The task was to find, among 10 crystals that contain germanium, one whose minimum direct gap was 3.272 eV within 0.200 eV. Candidates were calculated one at a time with HSE06@PBE in GPAW. Before these calculations, the crystal structures were relaxed with PBE. The mean atomic mass was already known for each candidate and is listed below.

```json
[
  {"candidate": "HfGeO4", "structure": "P2_1", "mean atomic mass (u)": 53},
  {"candidate": "HfZn2GeO6", "structure": "R3", "mean atomic mass (u)": 48},
  {"candidate": "Ge2TeS", "structure": "Cm", "mean atomic mass (u)": 76},
  {"candidate": "SiGe2PbO8", "structure": "C2", "mean atomic mass (u)": 42},
  {"candidate": "Ge3Sn3N8", "structure": "P-6", "mean atomic mass (u)": 49},
  {"candidate": "Si4GeSnN8", "structure": "R3m", "mean atomic mass (u)": 30},
  {"candidate": "SiGeSn2O8", "structure": "Imm2", "mean atomic mass (u)": 39},
  {"candidate": "GeSnS2", "structure": "R3m", "mean atomic mass (u)": 64},
  {"candidate": "Si3Ge", "structure": "C2/m", "mean atomic mass (u)": 39},
  {"candidate": "Tl2CdGeTe4", "structure": "I-42m", "mean atomic mass (u)": 138}
]
```

We relied on a trend seen earlier for crystals that contain germanium, where those with a higher mean atomic mass mostly had a smaller minimum direct gap. We started with Tl2CdGeTe4, which gave 0.892 eV. The result was below the target, so Ge2TeS came next, at a lower mean atomic mass of 76 u. It gave 1.080 eV. This was too low, so the next candidate had a lower mean atomic mass: SiGeSn2O8, at 39 u. It gave 3.152 eV. With this result the crystal was identified, and the search was complete.